Which of 14 crystals that contain boron has a Grüneisen parameter of 1.518, to within 0.040? To find out, the Grüneisen parameter is calculated for one candidate at a time with PBEsol in VASP 6.6.1. For each candidate, the bulk modulus has already been calculated. Those values are as follows.

```
candidate         bulk modulus (GPa)
Cr2B (I4/mcm)                  315.5
Sc2ZrB6 (R-3m)                 217.2
Hf3TaB8 (P6/mmm)               278.7
YHf2B6 (R-3m)                  232.1
V2MoB6 (R-3m)                  307.9
TiB (rock salt)                184.3
ZrTi2B6 (R-3m)                 256.7
ZrTa2B6 (R-3m)                 296.6
InB3P4 (I-42m)                 128.4
B3PN2 (Imm2)                   272.1
GaBO3 (R-3c)                   202.3
TiB2 (P6/mmm)                  265.6
GaBP2 (P-4m2)                  117.0
ScZr2B6 (R-3m)                 234.6
```

Previous results for crystals that contain boron suggest a useful rule: where the bulk modulus is higher, the Grüneisen parameter is mostly larger too. The search makes use of this.

For YHf2B6, the first crystal calculated, the Grüneisen parameter is 1.340.

The last result is too low. Going to a higher bulk modulus means TiB2, with 265.6 GPa, and its result is 1.274.

TiB2 goes the wrong way, which shows that the bulk modulus alone does not decide the outcome. The search continues. Since the value is below the target, a crystal with a higher bulk modulus comes next. V2MoB6, whose bulk modulus is 307.9 GPa, yields 1.764.

A straight line through the last two results puts the target at a bulk modulus of about 286.7 GPa. The nearest of the remaining candidates is Hf3TaB8, at 278.7 GPa, and it gives 1.495.

With that result, the search has found its crystal, after four runs.